# Setting the mean nearest-neighbour distance of ScGaO3 (P6_3/mmc) through the choice of biaxial strain in the (0001) plane

The aim is the biaxial strain in the (0001) plane that brings the mean nearest-neighbour distance of ScGaO3 (P6_3/mmc) to 2.0009 Å, within 0.0006 Å. Calculations with PET-OMat-S in UPET answer this. Calculations are available only at -1, 0, +1 and +2 %.

Starting at 0 %, the result is 1.9933 Å. The current value is too low, and stretching a crystal usually moves its atoms apart. Accordingly, +1 % is tried next and yields 1.9974 Å.

From a straight line through the last two results, the target lies at about +1.9 %. We run at +2 %, the nearest setting available, and obtain 2.0012 Å. This meets the target within tolerance, which ends the search.